Screening crystals of two elements by formation energy

Which of 15 crystals of two elements has a formation energy of -0.2162 eV/atom, within 0.0200 eV/atom? Candidates are calculated one by one with r2SCAN+SOC in the unnamed code. Volume per atom of the candidates, from earlier calculations:

```
candidate         volume per atom (Å³)
ThCd2 (P6/mmm)                   25.50
Ti2Mo (I4/mmm)                   16.44
ThPb (CsCl type)                 30.19
V2Mo (I4/mmm)                    13.95
PtSn (NiAs type)                 20.24
ThPb (R-3m)                      30.34
Nb8Sn (I4/mmm)                   18.46
Hf2Mo (I4/mmm)                   19.76
ThPb (I4_1/amd)                  30.70
PtSb (NiAs type)                 20.85
ThBi (CsCl type)                 30.45
ThBi (NiAs type)                 35.17
ThPb (P4/mmm)                    29.96
PtBi (NiAs type)                 23.00
Nb2Mo (I4/mmm)                   17.12
```

Earlier results on crystals of two elements show a trend: where volume per atom is larger, formation energy is mostly lower. Candidates are chosen with this in mind.

The first crystal calculated is ThPb (I4_1/amd), with a formation energy of -0.3870 eV/atom. Result too low. Next candidate PtBi, volume per atom 23.00 Å³, smaller than before. Result -0.1457 eV/atom. The last two points, joined by a straight line, reach the target at volume per atom ≈ 25.25 Å³. Next ThCd2 (25.50 Å³): -0.2069 eV/atom. That matches the target of -0.2162 eV/atom, so this crystal is the answer. Search closed after three runs.